This search finds the biaxial strain in the (0001) plane that gives NaTlO2 (R-3m) a band gap of 2.175 eV, within 0.006 eV. Each run is a GLLB-SC calculation in GPAW. All calculations use structures previously relaxed with PBEsol. No setting other than -3, -2, -1 and 0 % can be run.

Starting at 0 %, the value is 2.130 eV.

Since the first run sat at the edge of the available settings and fell short of the target, the search can move in one direction only. −2 % comes next and yields 2.218 eV.

A straight line through the two latest results meets the target near −1.0 %, so the next run uses −1 % and gives 2.179 eV.

That result meets the target of 2.175 eV within the tolerance. The search stops after three runs.